For WO3 (ReO3 type), the pressure is to be found at which the minimum direct gap comes to 1.685 eV, with a tolerance of 0.004 eV. The runs are done with LDA in Quantum ESPRESSO. Runs can be performed at the following settings only: 0, 5, 10 and 20 GPa.

The search is started at 0 GPa, where 1.606 eV results.

Too low a value was returned by the first run, made at an extreme setting. This left settings on a single side, of which 5 GPa was taken next. It gave 1.632 eV.

From a straight line through the last two results, the target is expected near 15.2 GPa. The run is made at 20 GPa and gives 1.687 eV.

With this, the target of 1.685 eV is met within the tolerance, and the search is ended.